# Searching crystals that contain tungsten for a chosen density

Which of 14 crystals that contain tungsten gives a density of 18.9 g/cm³? We accept results within 0.3 g/cm³. Calculations use EAM in LAMMPS 22 Jul 2025, one candidate at a time. Each candidate comes with a known mean atomic mass, shown here.

<table>
<tr><th>candidate</th><th>structure</th><th>mean atomic mass (u)</th></tr>
<tr><td>FeCo3Cu3W</td><td>P-4m2</td><td>75.9</td></tr>
<tr><td>TaW3</td><td>Fm-3m</td><td>183.1</td></tr>
<tr><td>ZrW</td><td>Cmmm</td><td>137.5</td></tr>
<tr><td>TaW6</td><td>I4/mmm</td><td>183.4</td></tr>
<tr><td>TaW2Mo</td><td>P2/m</td><td>161.1</td></tr>
<tr><td>TiTa2W3</td><td>P2/m</td><td>160.2</td></tr>
<tr><td>TaW7</td><td>Pm-3</td><td>183.5</td></tr>
<tr><td>ZrCu6W</td><td>Pmm2</td><td>82.0</td></tr>
<tr><td>TaW2Mo2</td><td>I4/mmm</td><td>148.1</td></tr>
<tr><td>ZrTaW2Mo4</td><td>R-3m</td><td>128.0</td></tr>
<tr><td>NiW3</td><td>Fm-3m</td><td>152.6</td></tr>
<tr><td>AlW3</td><td>Immm</td><td>144.6</td></tr>
<tr><td>W4Mo</td><td>I4/m</td><td>166.3</td></tr>
<tr><td>WMo</td><td>P2/m</td><td>139.9</td></tr>
</table>

In earlier results for crystals that contain tungsten, candidates whose mean atomic mass is higher mostly have a density that is higher. We rely on this when choosing.

The first candidate is WMo. Its density comes out as 14.7 g/cm³.

The result is below the target. The next candidate should have a higher mean atomic mass. We take TaW6, whose mean atomic mass is 183.4 u, and get 18.9 g/cm³.

This crystal matches the target within the tolerance. The search is done.